Calculations with VASP 6.6.1, using r2SCAN, are employed to determine the biaxial strain in the (0001) plane at which the strain normal to the plane of NiSb (NiAs type) equals 1.839 % to within 0.200 %. Calculations are, however, available only at -2, -1, +1 and +2 %, so the answer must be drawn from these settings alone.

At +2 %, the calculation yields -1.688 %. +1 % is the setting taken next. The reasoning is straightforward: the value is at present too low, and a crystal that is stretched in a plane usually gets thinner across it. At +1 % the calculation gives -0.842 %. A straight line through the last two runs reaches the target at about -2.2 %. The nearest available setting is -2 %, which gives 1.780 %. This agrees with the target of 1.839 % to within the tolerance, and the search ends after three runs.